### Crystals of space group I4/mmm with a specified formation energy

Among 11 crystals of space group I4/mmm, a crystal is sought whose formation energy is -2.044 eV/atom ± 0.070 eV/atom. Candidates are calculated one by one with LDA in SIESTA.

Values of mean nearest-neighbour distance for the candidates, from earlier calculations:

```
candidate      mean nearest-neighbour distance (Å)
BaRh2As2                                    2.6235
Pt3W                                        2.7233
Sr2MgCu2Bi2O8                               2.1295
Rb2Mg5Sn3                                   3.0728
CdBi2                                       3.2304
BaMnSb2                                     2.9714
Sn4PbTe5                                    3.1305
W2MoSi6                                     2.5812
NaBrF                                       2.2644
Zn4Ni3Cu                                    2.4681
Na2Mg5Sn3                                   2.9589
```

Earlier results for crystals of space group I4/mmm show that those with a larger mean nearest-neighbour distance mostly have a higher formation energy. This guides the choice of the next candidate. The first candidate is Rb2Mg5Sn3, with a formation energy of -0.281 eV/atom. The result exceeds the target. The next candidate has a smaller mean nearest-neighbour distance: Sr2MgCu2Bi2O8 (2.1295 Å), giving -1.999 eV/atom. With this result the crystal matches the target of -2.044 eV/atom within the tolerance, and the search stops.